**Target maximum zone-centre phonon frequency without LO shift for InAlN2 (P3m1): search over strain along [0001] under uniaxial stress**

The aim is to find the strain along [0001] under uniaxial stress at which the maximum zone-centre phonon frequency without LO shift of InAlN2 (P3m1) reaches 719.69 cm⁻¹, within 1.00 cm⁻¹. This is determined by calculations with PBEsol in Quantum ESPRESSO. Runs can be performed at -4.5, -3, -1.5 and 0 %, and at no other setting.

Starting at 0 %, the calculation returns 707.71 cm⁻¹.
The first run used the extreme setting at one end of the available range, and its value was already too low. Only settings on one side of it could therefore raise the value, and the next run used -1.5 %, which gave 719.83 cm⁻¹.
This is within the tolerance, and the search was stopped after two runs.
Between the runs, the interpolated setting for exactly 719.69 cm⁻¹ is about -1.48 %.